**A target band gap among crystals that contain bromine**

The aim is to find, among 12 crystals that contain bromine, a crystal whose band gap is 2.63 eV within 0.20 eV. Each candidate is calculated in turn with PBEsol+D3 in GPAW.

From earlier calculations, the mean nearest-neighbour distance of every candidate is already known.

```
candidate,mean nearest-neighbour distance (Å)
CsCdI2Br (Pmmm),3.0635
BeBrCl (Ima2),2.0790
BeBr2 (Ibam),2.1866
CsCdBr3 (cubic perovskite),2.9515
LiBr (wurtzite),2.4859
CsGeBr3 (cubic perovskite),2.9467
Al2PBr (R3m),2.4782
Be2Br3Cl (Cm),2.1065
K2SrH2Br2 (P4/mmm),2.8056
Ga2PBr (R3m),2.4780
CuSbBr4 (P2/m),2.6369
Cs2CdPbBr6 (Fm-3m),2.9892
```

Within crystals that contain bromine, mean nearest-neighbour distance and band gap mostly move in opposite directions in earlier results, with a larger mean nearest-neighbour distance giving a smaller band gap. This guides which candidate comes next. The first candidate is CsCdI2Br, and its band gap comes out as 1.33 eV. The value falls short, so the next candidate has a smaller mean nearest-neighbour distance: K2SrH2Br2 (2.8056 Å), giving 2.75 eV. Its result matches the target of 2.63 eV within the tolerance, and the search stops after two runs.